## The density of crystals of space group R3m and the choice of a crystal

Which of 10 crystals of space group R3m reaches a density of 5.102 g/cm³, within 0.090 g/cm³? Each candidate is calculated in turn with PBEsol+D3 in SIESTA 5.4.2.

Each candidate's mean atomic mass, known beforehand, is given below.

```
candidate,mean atomic mass (u)
Ga2TeSe,86.5
InSe,96.9
Al2TeSe,65.1
In2TeSe,109.1
In5As2P3,81.7
Al4SbAsP2,45.8
Ga2SeS,62.6
AlInAs2,72.9
Al3In2As3P2,59.7
Al2SeS,41.2
```

Among crystals of space group R3m, a higher mean atomic mass has mostly come with a higher density in earlier results, which guides the selection.

1. Starting with Al4SbAsP2, the result is 3.311 g/cm³.
2. Since the result is too low, Ga2TeSe is taken next, with its higher mean atomic mass of 86.5 u. It gives 5.348 g/cm³.
3. A straight line through the last two results puts the target at a mean atomic mass of about 81.6 u. Of the crystals left, In5As2P3 comes nearest, at 81.7 u, and gives 5.119 g/cm³.

The result meets the target of 5.102 g/cm³ within the tolerance, so this is the crystal sought.